A screen of elemental crystals by longitudinal speed of sound

Here the question is which of 14 elemental crystals gives a longitudinal speed of sound of 2.4 km/s. A deviation of 0.1 km/s is allowed. The longitudinal speed of sound is calculated candidate by candidate, using PBEsol in VASP.

For each candidate, the volume per atom has already been calculated. The values are collected below.

```
candidate,volume per atom (Å³)
Hf (hcp),21.527
La (hcp),34.474
Zr (fcc),22.269
Sn (Cmcm),37.607
K (hcp),70.954
Sn (P6_3/mmc),34.894
Ca (P6_3/mmc),40.677
Rb (hcp),86.615
P (R-3m),15.102
Sr (C2/m),52.164
Pb (fcc),30.046
Nb (bcc),17.481
Sr (hcp),52.347
Sb (bcc),25.814
```

Among elemental crystals, a larger volume per atom mostly goes with a lower longitudinal speed of sound. Earlier results show this. We use it to pick the next candidate.

1. Nb is calculated first. The result is 5.0 km/s.
2. The result is above the target. A crystal with a larger volume per atom is needed. Sr (C2/m) has a volume per atom of 52.164 Å³, and it gives 2.8 km/s.
3. A linear estimate from the last two results gives a volume per atom of about 58.470 Å³. Sr (hcp) is nearest among those left. Its volume per atom is 52.347 Å³, and it gives 2.7 km/s.
4. This lies above the target. A larger volume per atom should help. K is taken next, with a volume per atom of 70.954 Å³. The result is 2.4 km/s.

That is close enough to 2.4 km/s. So this crystal is the answer. It took four runs.